At which strain along [100] under uniaxial stress does the volume per atom of Ti2CN (P4/mmm) reach 9.96 Å³, within 0.01 Å³? You answer this with PET-MAD-S 1.6 calculations in UPET. For this task, you pick your runs from -1.6, -0.8, 0, +0.8 and +1.6 % and from nothing else.

At +0.8 %, the first calculation yields 9.92 Å³. So far the result is too low. We know that stretching a crystal usually gives it more volume. This tells us which side to search, and the next run uses +1.6 %, which gives 9.96 Å³. With this result the search is complete.